Which of 16 crystals of space group P-42m has a longitudinal speed of sound of 6.168 km/s, within 0.200 km/s? The longitudinal speed of sound is calculated for one candidate at a time, with PBEsol in VASP 6.6.1. The following table gives the known mean atomic mass of each candidate.

```
candidate   mean atomic mass (u)
Si5GeSn2                      56
Li2NbAgS4                     43
Ga4SbAsP2                     67
Cd4TeSe2S                     96
ScAl2InN4                     34
AlGaIn2As4                    78
Al4Bi2SbAs                    90
Ga4AsPN2                      52
Al2GaInP4                     45
AlGaIn2Sb4                   102
Ga4Sb2AsP                     79
ScAlGa2N4                     33
AlGa2InSb4                    96
B4AsPN2                       22
In4SbAs2P                     95
ZnIn2S4                       60
```

In the earlier results for crystals of space group P-42m, the longitudinal speed of sound was mostly lower for crystals whose mean atomic mass is higher. This trend guided the order in which candidates were examined.

AlGaIn2As4 is calculated first. A longitudinal speed of sound of 4.553 km/s is obtained.

A crystal with a lower mean atomic mass is required, as the last value is too low. ZnIn2S4, whose mean atomic mass is 60 u, yields 4.119 km/s.

The result for ZnIn2S4 has moved away from the target, against the rule of thumb, so the mean atomic mass is not all that counts. The search is continued. Since the value is too low, a candidate with a lower mean atomic mass is chosen. ScAlGa2N4 (33 u) gives 7.665 km/s.

The last value lies above the target. Moving to a higher mean atomic mass, Ga4AsPN2 (52 u) is calculated, and 5.929 km/s is obtained.

A straight line through the last two results puts the target at a mean atomic mass of about 49 u. Of the remaining candidates, Al2GaInP4 comes closest with 45 u, and it gives 6.277 km/s.

The target of 6.168 km/s is matched within the tolerance by this crystal, and the search was closed after five runs.